**Determination of the strain along [010] under uniaxial stress that yields a prescribed density in SnS (Cmcm)**

Calculations with r2SCAN+rVV10 in VASP are used to find the strain along [010] under uniaxial stress for which SnS (Cmcm) attains a density of 5.173 g/cm³, to within 0.007 g/cm³. The settings considered here are restricted to -1.6, -0.8, 0, +0.8 and +1.6 %.

An initial run is made at +0.8 % and results in 5.204 g/cm³. It is known that stretching a crystal usually lowers its density. With the current value too high, the calculation was therefore repeated at +1.6 %, which yielded 5.170 g/cm³. The target is thus reached within the tolerance, and the search was completed after two runs.